We search 11 crystals of space group Pm-3m for one with a shear modulus of 14 GPa, allowing 3 GPa either way. Each candidate is calculated on its own, with PBE in SIESTA.

Before we start, it helps to look at the mean nearest-neighbour distance of each candidate. These values come from earlier calculations:

```
candidate	mean nearest-neighbour distance (Å)
K3AuO	2.87
Cu4Br3Cl	2.69
Sc3GaC	2.43
Sc3AlC	2.44
Mg3GaC	2.40
Hf4CN3	2.29
Sc3TlC	2.47
Sc3InC	2.47
Ba4SeS3	3.26
Mg3GaN	2.34
K4H3Br	3.09
```

To choose well, we use what earlier results show for crystals of space group Pm-3m, namely that a larger mean nearest-neighbour distance mostly comes with a lower shear modulus.

1. The first candidate is Sc3GaC, which gives 87 GPa.
2. Too high. So we look for a larger mean nearest-neighbour distance and choose K4H3Br, at 3.09 Å. Its result is 9 GPa.
3. Since the result is too low, the next candidate should have a smaller mean nearest-neighbour distance. We take K3AuO (2.87 Å) and get 14 GPa.

We have found our crystal, so the search is finished.